The search varies the share of Sn replaced by Ge until the mean nearest-neighbour distance of HfSn3O8 (P2/m) matches 1.9710 Å within 0.0100 Å, using PBEsol in VASP. Only the settings 0, 33.3, 66.7 and 100 % are available for this search.

The initial setting is 66.7 %, and the result is 1.9325 Å. The result lies below the target. A second run at 0 % shows the direction and gives 2.0702 Å. By a linear estimate from the last two runs, the target lies at about 48 %. At the nearest setting, 33.3 %, the result is 1.9952 Å. No available setting meets the target of 1.9710 Å. It lies between the results for the neighbouring settings 33.3 % and 66.7 %, neither of which comes close enough. The nearer one, 33.3 %, gives 1.9952 Å, and linear interpolation places the target near 46 %.

The table that follows collects the runs described above in chronological order.

```
share replaced (%)  mean nearest-neighbour distance (Å)
66.7                                             1.9325
0                                                2.0702
33.3                                             1.9952
```